### Search for the pressure that gives Cu2Se (Pn-3m) a target volume per atom

The search concerns Cu2Se (Pn-3m): which pressure gives a volume per atom of 21.71 Å³, within 0.07 Å³? It is carried out with PBEsol in the unnamed plane-wave code. Runs can be performed at the following settings only: 0, 1.5, 3 and 4.5 GPa.

At 0 GPa, the first result is 22.67 Å³. The value so far is too high. Since pressure lowers the volume per atom, 3 GPa was run next. It gave 21.68 Å³. The target is reached within the tolerance, and the search is stopped. For exactly 21.71 Å³, interpolation gives about 2.91 GPa.